# Tuning the band gap of WMo3Se2S6 (P-6m2) by strain along [11-20] under uniaxial stress

To find the strain along [11-20] under uniaxial stress that brings the band gap of WMo3Se2S6 (P-6m2) to 0.624 eV (within 0.006 eV), a series of PBE+D3(BJ) calculations was run in GPAW. Runs are available only at 0, +0.75, +1.5 and +2.25 %.

A first calculation at 0 % returns 0.745 eV.

The first run used the setting at one end of the range, and its value came out too high. Only settings on one side remain, so +1.5 % is next. It gives 0.683 eV.

Right direction, but short of the target. Going on to +2.25 % gives 0.628 eV.

The result meets the target (0.624 eV) within tolerance. Search complete.

For reference, the runs are tabulated here in the sequence in which they were carried out.

\begin{tabular}{lr}
\hline
strain (\%) & band gap (eV) \\
\hline
0 & 0.745 \\
1.5 & 0.683 \\
2.25 & 0.628 \\
\hline
\end{tabular}